At what biaxial strain in the (10-10) plane does the density of CdZnS2 (R3m) reach 4.562 g/cm³, to within 0.004 g/cm³? We answer this with calculations using Stillinger-Weber in LAMMPS 22 Jul 2025. The choice is restricted to -1.5, -1, -0.5 and 0 %, since these are the only settings at which a run can be made.

Starting at -1.5 %, we find 4.619 g/cm³. So far the value is too high. Physics gives a clear hint here: stretching a crystal usually lowers its density. Following that hint, we move to -1 % and obtain 4.590 g/cm³.

By a straight-line estimate from the two latest runs, we need about -0.52 %. The closest setting is -0.5 %, which gives 4.561 g/cm³. The run at -0.5 %, with 4.561 g/cm³, meets the target, and we stop after three runs.

Here are all the runs from this section, arranged in the order in which they were performed.

```
strain (%)  density (g/cm³)
-1.5                  4.619
-1                    4.590
-0.5                  4.561
```